The task is to find the pressure at which the entropy at 298 K of AgBr (rock salt) reaches 47.5 J/(K·mol of atoms), within 0.2 J/(K·mol of atoms). This is determined by calculations with PET-OMAD-S in UPET 0.3.1. Permitted settings for the runs: 2, 4, 6 and 8 GPa.

Run 1 at 6 GPa gives 48.4 J/(K·mol of atoms).

As the value is too high and one run gives no direction, a second calculation is performed at 2 GPa, with the result 51.0 J/(K·mol of atoms).

A linear estimate from the last two points puts the target near 7.4 GPa. The run at 8 GPa, the closest available setting, gives 47.6 J/(K·mol of atoms).

The deviation from the target is within the tolerance, which ends the search.